We want the share of Ga replaced by B at which the density of GaP (zinc blende) comes to 3.014 g/cm³, give or take 0.060 g/cm³, and we are finding it with PBEsol in VASP. For now, the set of settings we can run is limited to 0, 25, 50, 75 and 100 %.

The first run, at 75 %, gives 3.476 g/cm³. Since the value is too high and one run can't show the direction, we checked 50 % as well, which gives 3.824 g/cm³.

Since the last step went the wrong way, the next run is at 100 %, on the other side. It comes out at 3.003 g/cm³. With that inside the tolerance, we can stop. The search used three runs altogether.